We look for the strain along [001] under uniaxial stress at which the volume per atom of P4S5 (P2_1/m) reaches 22.819 Å³ within 0.010 Å³, and answer this with r2SCAN+D3(BJ) calculations in VASP. Only the settings -0.75, 0, +0.75 and +1.5 % are open to calculation.

The search begins at 0 %, where the result is 22.752 Å³. So far the result is too low, and stretching a crystal usually gives it more volume. The search therefore continues with +1.5 % and obtains 22.884 Å³.

Drawing a straight line through the last two results, we expect the target at about +0.76 %. The nearest setting, +0.75 %, yields 22.815 Å³. The value falls within the tolerance, and the search concludes here.